We search for the strain along [1-100] under uniaxial stress that brings the uniaxial stress of GaN (wurtzite) to -4.702 GPa, allowing 0.800 GPa, using Stillinger-Weber in LAMMPS. We can run the calculation at -3, -1.5, +1.5 and +3 %, but not at any other setting.

A first run at +3 % yields 8.396 GPa. Setting -1.5 % is tried next and gives -4.146 GPa. The choice follows from the last result being too high, since more stretching needs more tensile stress. That meets the target of -4.702 GPa within the tolerance. The search ends after two runs.